The task was to find, among 9 crystals that contain niobium, one whose maximum instantaneous d-shell moment was 1.91 μB within 0.01 μB. Candidates were calculated one at a time with PBEsol+DMFT in w2dynamics. Structural relaxation had been done separately, with PBEsol. The DMFT results are for the paramagnetic state at 600 K.

Earlier calculations had given the maximum lasting d-shell moment for every candidate, as listed below.

```
candidate           max. lasting moment of a d shell (μB)
TaNb3Fe12 (Im-3m)                                    0.75
ZrTiNbN3 (Imm2)                                      0.11
CsNbCl3 (P6_3/mmc)                                   0.41
NbAs (WC type)                                       0.06
NbV3 (P4/mmm)                                        0.42
Nb2AlN (R-3m)                                        0.12
NbSi2 (Fddd)                                         0.02
TiNb2Co4Ag (R-3m)                                    0.54
NbFe3 (Cu3Au type)                                   0.77
```

We relied on a trend seen earlier for crystals that contain niobium, where those with a larger maximum lasting d-shell moment mostly also had a larger maximum instantaneous d-shell moment.

The first candidate was Nb2AlN, with a maximum instantaneous d-shell moment of 1.69 μB.

The value fell short of the target, so we moved to a larger maximum lasting d-shell moment and took TaNb3Fe12 (0.75 μB), which gave 1.90 μB.

This was the crystal the search had been looking for, found after two runs.